**Finding the strain along [010] under uniaxial stress at which RbC8 (Fddd) reaches a target volume per atom**

Goal: find the strain along [010] under uniaxial stress that gives RbC8 (Fddd) a volume per atom of 13.36 Å³, to within 0.02 Å³. Method: PBE in GPAW 26.7.0. Only -1.2, 0, +1.2 and +2.4 % can be used as settings.

Starting at 0 % gives 13.46 Å³. The current result is too high. We know that stretching a crystal usually gives it more volume. So we move to -1.2 %. The result there is 13.36 Å³. The tolerance is met, and no further run is needed.